Using PET-MAD-S 1.6 in UPET 0.3.1, I searched for the biaxial strain in the (010) plane at which the calculated volume per atom of Sc4InN5 (Immm) equals 11.83 Å³ to within 0.03 Å³. Calculations can be carried out only at the following settings: -1.6, -0.8, 0, +0.8 and +1.6 %.

My first run used 0 % and gave a value of 11.55 Å³. It is known that stretching a crystal usually gives it more volume. As my value so far was too low, I moved to +1.6 %, where the calculation gave 11.82 Å³. This is close enough to 11.83 Å³ to fall within the tolerance, so no further runs were needed.